We look for a longitudinal speed of sound of 4.2 km/s, within 0.1 km/s, among 12 crystals of space group R3c that contain oxygen. One crystal is calculated at a time. The method is MACE-MPA-0, and the program is MACE 0.3.16. The table below lists the volume per atom of each candidate. These values come from earlier calculations.

```
candidate,volume per atom (Å³)
ScAlO3,10.0
Ag3AsO3,14.7
MnGeO3,10.6
NaNbO3,12.6
YGaO3,11.8
TiInO3,11.8
NaTaO3,12.3
LuGaO3,11.6
RuBiO3,12.8
ScGaO3,11.0
ScInO3,12.6
GdGaO3,11.7
```

For crystals of space group R3c that contain oxygen, earlier data link volume per atom and longitudinal speed of sound in opposite directions. A larger volume per atom mostly comes with a lower longitudinal speed of sound. The search follows this link. First, ScAlO3 is calculated. It gives 8.9 km/s. The value exceeds the target. The search moves to a larger volume per atom. Ag3AsO3 has 14.7 Å³ and gives 3.1 km/s. The value is too low. The next crystal, RuBiO3, has a smaller volume per atom of 12.8 Å³. The result is 4.3 km/s. This crystal is the one that was searched for.